Among 12 crystals of two elements, one with a longitudinal speed of sound of 6.43 km/s, within 0.20 km/s, was sought by calculating candidates in sequence with MACE and MACE-MPA-0.

The table below lists the mean nearest-neighbour distance of each candidate, taken from earlier calculations.

```
candidate   structure  mean nearest-neighbour distance (Å)
RuSi            P2_13                               2.4075
AgMo3           Pm-3n                               2.5929
In2Ru            Fddd                               2.8398
GeTe        rock salt                               3.0044
NiRh2          I4/mmm                               2.6085
TiO2            Fd-3m                               1.8229
PaN         rock salt                               2.4792
NiAu3      Cu3Au type                               2.8487
RhPb           P6/mmm                               2.8110
PdMo3      Cu3Au type                               2.8059
Al2Ru          I4/mmm                               2.5920
LiI         rock salt                               3.0256
```

For crystals of two elements, earlier results indicate that the longitudinal speed of sound is mostly lower where the mean nearest-neighbour distance is larger. I chose the candidates accordingly.

1. I began with NiAu3, which gave 3.34 km/s.
2. This is too low, so I turned to a crystal with a smaller mean nearest-neighbour distance: PaN, whose mean nearest-neighbour distance is 2.4792 Å. It gave 4.94 km/s.
3. With the result too low, a smaller mean nearest-neighbour distance was called for, and RuSi (2.4075 Å) came next, giving 6.55 km/s.

Its value matches the target of 6.43 km/s within the tolerance, so this is the crystal I was looking for.